# Setting strain along [001] under uniaxial stress to reach a chosen volume per atom in PbTiO3 (P4mm)

This brief records a search for the strain along [001] under uniaxial stress that brings the volume per atom of PbTiO3 (P4mm) to 12.57 Å³, to within 0.01 Å³, using PBEsol as implemented in GPAW. The admissible settings are limited to -1, -0.5, 0, +0.5 and +1 %.

Starting at +0.5 %, the value obtained is 12.67 Å³. At this stage the result is too high. It is known that stretching a crystal usually gives it more volume. The search therefore moves to 0 %, where the value is 12.63 Å³. The direction was correct, though the step was too small. At -0.5 %, further on, the value is 12.60 Å³. A straight line through the last two runs reaches the target at about -1.00 %. The nearest available setting, -1 %, gives 12.56 Å³. The target is thereby reached within the tolerance, which ends the search after a total of four runs.